Locating the biaxial strain in the (001) plane at which BaSe (rock salt) attains a target volume per atom

We determine the biaxial strain in the (001) plane at which the volume per atom of BaSe (rock salt) reaches 38.1 Å³ within 0.1 Å³, using SCAN calculations in GPAW. Calculations are available only at the following settings: -2, -1, 0, +1 and +2 %.

The first run, at 0 %, gives 36.8 Å³.

The current value is too low. Since stretching a crystal usually gives it more volume, the next run uses +1 % and gives 37.4 Å³.

A straight line through the last two runs reaches the target at about +2.2 %. The nearest available setting, +2 %, gives 38.1 Å³.

This agrees with the target within the tolerance. The search ends after three runs.